Which pressure gives ScNi2 (cubic Laves) the wanted minimum optical phonon frequency

The question is at which pressure the minimum optical phonon frequency of ScNi2 (cubic Laves) reaches 126.8 cm⁻¹, within 0.4 cm⁻¹. I answered it with PET-MAD-S 1.6 calculations in UPET. Settings other than 0, 2.5, 5 and 10 GPa cannot be run.

Run one, at 0 GPa: 122.6 cm⁻¹. With the first run at the limit of the range giving a value that was too low, every remaining setting lies on one side of it. Next in line was 2.5 GPa, which gave 124.7 cm⁻¹. The last two runs give a linear estimate of about 5.0 GPa. The next run is at 5 GPa, the nearest setting, and gives 126.7 cm⁻¹. This lies within the tolerance of the target, which ends the search.

The table lists every run from the steps above, in order.

| pressure (GPa) | min. optical phonon at Γ (cm⁻¹) |
|---|---|
| 0 | 122.6 |
| 2.5 | 124.7 |
| 5 | 126.7 |